The candidates are 11 crystals of three elements. The goal is a Debye temperature of 265 K, within 10 K. We calculate the Debye temperature of one candidate after another, with PET-OMAD-S in UPET. Earlier calculations provide the volume per atom. The table shows it for each candidate.

| candidate | volume per atom (Å³) |
|---|---|
| Cd3SnS4 (P4/mmm) | 20.59 |
| Zr4AlSn (P-6m2) | 20.72 |
| WGeC2 (P3m1) | 12.42 |
| LiTaO3 (R-3) | 11.10 |
| Ga2CdTe4 (I-4) | 31.31 |
| Ti4C3N (Pm-3m) | 9.72 |
| NaLuS2 (R-3m) | 21.23 |
| La3TeS2 (I4/mmm) | 27.40 |
| In2AsP (Imma) | 21.47 |
| MgCuBi (half-Heusler) | 21.17 |
| TaNbC2 (P4/nmm) | 10.99 |

We choose by volume per atom. For crystals of three elements, a larger volume per atom has mostly gone with a lower Debye temperature. The calculation for Ti4C3N comes first. It gives a Debye temperature of 881 K. The value is too high. A larger volume per atom should help, so we try Ga2CdTe4 (31.31 Å³). It gives 184 K. Draw a straight line through the last two results. It meets the target at a volume per atom of about 28.80 Å³. So we try La3TeS2, whose volume per atom is 27.40 Å³. It gives 180 K. This is further from the target, not closer. So the volume per atom is not the only factor. We go on with the search after La3TeS2. Since the value falls short of the target, I took In2AsP, whose volume per atom is smaller at 21.47 Å³. The result was 263 K. This crystal matches the target. The search ends.